### Search over the strain along [0001] under uniaxial stress for a target volume per atom of AlN (wurtzite)

For AlN (wurtzite), the strain along [0001] under uniaxial stress giving a volume per atom of 10.54 Å³ (within 0.01 Å³) is determined by a series of PBEsol runs in Quantum ESPRESSO. Calculations are available for -1, 0, +1 and +2 % only.

Starting at 0 %, a value of 10.48 Å³ is obtained. It is known that stretching a crystal usually gives it more volume. As the current value is too low, +2 % is run next and gives 10.61 Å³. A straight line through the last two runs reaches the target at about +0.9 %. The nearest available setting, +1 %, gives 10.54 Å³. The target is thus met within the tolerance after three runs.